# CoSi2 (fluorite): share of Co replaced by Ni required for a target mean nearest-neighbour distance

The task is to find the share of Co replaced by Ni that brings the mean nearest-neighbour distance of CoSi2 (fluorite) to 2.3194 Å, within 0.0006 Å, with PBE calculations in Quantum ESPRESSO. No settings other than 0, 25, 50, 75 and 100 % were accessible to the calculations.

Starting at 50 %, the result is 2.3217 Å. The value exceeds the target, and the way to go is not yet known. A run at 75 % gives 2.3296 Å. The last step led away from the target, and the run at 25 %, on the other side, yields 2.3209 Å. The last step went the right way but not far enough, so the next run is at 0 %. It gives 2.3194 Å. This is close enough to the target, and four runs suffice.